We want the lattice parameter a of WS2 (R3m) to be 3.1162 Å, within 0.0005 Å, and vary the pressure to get there. The calculations use PET-OMAD-S+D3(BJ) in UPET. Possible runs are restricted to the settings 0, 0.5, 1 and 1.5 GPa.

The first run, at 0 GPa, gives 3.1200 Å. So far the result is too high. From physics we know that pressure usually shortens the lattice parameters. Following that, the next run is at 1 GPa, which gives 3.1129 Å. From the last two results, a straight line meets the target at roughly 0.54 GPa. The run at 0.5 GPa, the closest available, gives 3.1164 Å. The result falls within the tolerance. No further runs are needed.